The task is to pick from 9 crystals of three elements one whose density is 3.2 g/cm³, to within 0.2 g/cm³. I run PBEsol calculations in GPAW for one candidate after another.

Below is the mean atomic mass of every candidate, known before the search.

| candidate | mean atomic mass (u) |
|---|---|
| TiSnO3 (Amm2) | 43 |
| Zr4AlIn (P-6m2) | 84 |
| ZnSnO2 (P3m1) | 54 |
| VSn3O8 (Immm) | 45 |
| In2Ag9Sn (P-3m1) | 110 |
| Hf3PbSe8 (Cmmm) | 115 |
| Si6SnC (P-42m) | 37 |
| TiSnO4 (F-43m) | 38 |
| NaTaO3 (cubic perovskite) | 50 |

Among crystals of three elements, a higher mean atomic mass has mostly gone with a higher density in earlier results, and this guides my choice. I start with Zr4AlIn, whose density comes out as 6.8 g/cm³. The result is above the target. Next I try Si6SnC, whose mean atomic mass is lower (37 u), and obtain 3.3 g/cm³. This crystal is the answer, and I need no further candidates.